Finding the biaxial strain in the (001) plane that gives Sn (diamond) a chosen density

Suppose we need the density of Sn (diamond) to be 5.52 g/cm³, within 0.01 g/cm³. We find the biaxial strain in the (001) plane that achieves this by calculating with r2SCAN in VASP at one setting after another. The available settings are -1.5, -0.75, 0, +0.75 and +1.5 %. Any answer therefore has to be one of these values.

At 0 %, the starting point, the calculation yields 5.56 g/cm³. The result so far is too high. Since stretching a crystal usually lowers its density, the next setting should lie on the side that corrects this, so we ran +1.5 %, which gave 5.48 g/cm³. A linear estimate from the last two runs puts the target at roughly +0.75 %. The nearest setting available is +0.75 %, and the run there yields 5.52 g/cm³. This result meets the target within the tolerance, so we stopped the search at this point.

All runs mentioned so far appear below, listed in the order they were made.

| strain (%) | density (g/cm³) |
|---|---|
| 0 | 5.56 |
| 1.5 | 5.48 |
| 0.75 | 5.52 |